From 11 films that contain gallium, a crystal with a band gap of 2.05 eV, within 0.08 eV, is to be found. Candidates are calculated singly with PBEsol in Quantum ESPRESSO. Values of mean nearest-neighbour distance already calculated for the candidates are collected in the following table.

\begin{tabular}{lrrr}
\hline
candidate & crystal structure & film & mean nearest-neighbour distance (Å) \\
\hline
AlGaPN(010) & Cm & 5.2 Å & 1.988 \\
ZnGa4Ni(100) & C2/m & 10.0 Å & 2.413 \\
Li2AlGaO4(010) & C2/m & 4.3 Å & 1.867 \\
Ga5Sb2P3(110) & – & 10 Å, Sb at the surface & 2.371 \\
GaIn2AsP2(11-20) & P3m1 & 4.1 Å & 2.416 \\
MgScGaO4(11-20) & R3m & 6.6 Å & 1.924 \\
Ga5As2P3(110) & – & 10 Å, As at the surface & 2.348 \\
ScGaN2(11-20) & R3m & 9.9 Å & 1.951 \\
LiGaO2(11-20) & R-3m & 4.4 Å & 1.895 \\
LiGaPb2O6(10-10) & P-31m & 4.7 Å & 1.975 \\
Ti2Ga(10-10) & P6\_3/mmc & 3.9 Å & 2.585 \\
\hline
\end{tabular}

Earlier results for films that contain gallium show that those with a larger mean nearest-neighbour distance mostly have a smaller band gap. This is used to guide the choice of candidates.

The first candidate is GaIn2AsP2(11-20), with a band gap of 1.69 eV.

The result is too low. Ga5Sb2P3(110), whose mean nearest-neighbour distance is smaller at 2.371 Å, follows and gives 0.00 eV.

Contrary to the rule of thumb, Ga5Sb2P3(110) lies further from the target, which shows that the mean nearest-neighbour distance alone does not decide. The search goes on. Since the value is too low, LiGaO2(11-20) is calculated next for its smaller mean nearest-neighbour distance of 1.895 Å. The result is 2.04 eV.

The crystal sought is thus identified after three runs.